We seek the share of Sb replaced by Bi at which GeSb2Te4 (Cm) has a lattice parameter b of 4.2503 Å, to within 0.0040 Å, and determine it with rev-vdW-DF2 calculations in VASP. For this question the available settings are 0, 25, 50, 75 and 100 %, and the answer must be drawn from among them.

We begin at 50 % and obtain 4.2836 Å.

Too high, then. To learn which way the value moves, a second run is made at 25 %, yielding 4.2656 Å.

The last two runs, joined by a straight line, point to roughly 4 %. At 0 %, the nearest available setting, the result is 4.2483 Å.

That is within the tolerance, and the search stops here.